Which of the crystals of space group C2/c has the wanted band gap

We seek, among 10 crystals of space group C2/c, a crystal whose band gap is 3.32 eV, to within 0.10 eV. Candidates are calculated one after another with PBE in CP2K.

The formation energy of each candidate has been calculated before. The table that follows reports these results.

\begin{tabular}{lr}
\hline
candidate & formation energy (eV/atom) \\
\hline
In2AuSn2 & -0.08 \\
NaTaGeO5 & -2.30 \\
LiVO3 & -2.36 \\
HfTaWC3 & -0.58 \\
PtP2 & -0.59 \\
HfTaVC3 & -0.72 \\
ScAuO3 & -1.72 \\
Ag3PO4 & -1.06 \\
MgSiO3 & -2.69 \\
AuSbS3 & -0.01 \\
\hline
\end{tabular}

Among crystals of space group C2/c, a higher formation energy has in earlier results mostly gone together with a smaller band gap. The search draws on this tendency.

1. Starting with In2AuSn2, we obtain 0.00 eV.
2. The result falls short of the target. We therefore turn to NaTaGeO5, whose formation energy of -2.30 eV/atom is lower. Its value is 3.33 eV.

With this result the target is met within the tolerance. This crystal is the answer, and the search took two runs.